We calculate the extinction coefficient at 193 nm of GaCuSe2 (I-42d) with r2SCAN in VASP 6.6.1 at several values of the biaxial strain in the (110) plane until it equals 1.84 within 0.01. Only the settings -1.6, -0.8, 0, +0.8 and +1.6 % are available for runs.

The first run, at 0 %, gives 1.93. The value exceeds the target. A second run at -0.8 %, to find the direction, gives 2.02.

Drawing a straight line through the last two results gives roughly +0.80 %. The closest setting, +0.8 %, yields 1.87. Not far enough yet. Further on, at +1.6 %, the result is 1.84. The result is close enough to 1.84, so the search is complete after four runs.